The task is to find the biaxial strain in the (001) plane at which Y2TeO2 (I4/mmm) has a birefringence of -0.432, to within 0.002. The calculations use PBEsol in VASP. Only the following settings are available for runs: -1, 0, +1 and +2 %.

The run at 0 % comes first and gives -0.411. The value is above the target. With only one run we do not yet know the direction, so we try +2 % and obtain -0.432. Since this is within the tolerance, the search is finished after two runs.